# Biaxial strain in the (0001) plane required for a target density in Ti4CrC5 (R-3m)

At which biaxial strain in the (0001) plane does Ti4CrC5 (R-3m) have a density of 5.22 g/cm³, within 0.01 g/cm³? This is determined with PBE calculations in VASP 6.6.1. The available settings are limited to -1.5, -1, -0.5 and 0 %. No other values can be run.

Run 1 is at 0 %: 5.15 g/cm³.

The current value is too low, and stretching a crystal usually lowers its density. The search therefore moves to -0.5 %. The result there is 5.19 g/cm³.

From a straight line through the last two points, the target lies near -0.87 %. At -1 %, the nearest setting, the result is 5.23 g/cm³.

With this result inside the tolerance, the search ends. It took three runs.

The table below lists all runs described above, in the order in which they were made.

| strain (%) | density (g/cm³) |
|---|---|
| 0 | 5.15 |
| -0.5 | 5.19 |
| -1 | 5.23 |